This section determines the strain along [1-100] under uniaxial stress required for HgCdSe2 (P3m1) to reach a uniaxial stress of -0.303 GPa within 0.060 GPa. All runs were performed in UPET 0.3.1 at the PET-OMat-S level. Calculations are available only at -1.5, -0.75, +0.75 and +1.5 %.

Starting at +0.75 % gave 0.304 GPa. It is known that more stretching needs more tensile stress. Because the current value is too high, -1.5 % was chosen next, and it yielded -0.597 GPa.

A straight line through the last two runs reaches the target at about -0.77 %. The nearest available setting, -0.75 %, gave -0.303 GPa. The target of -0.303 GPa is thereby met within the tolerance, and the search was stopped.

A complete list of the runs, in the order in which they were performed, is given in the table below.

```
strain (%)  uniaxial stress (GPa)
0.75                        0.304
-1.5                       -0.597
-0.75                      -0.303
```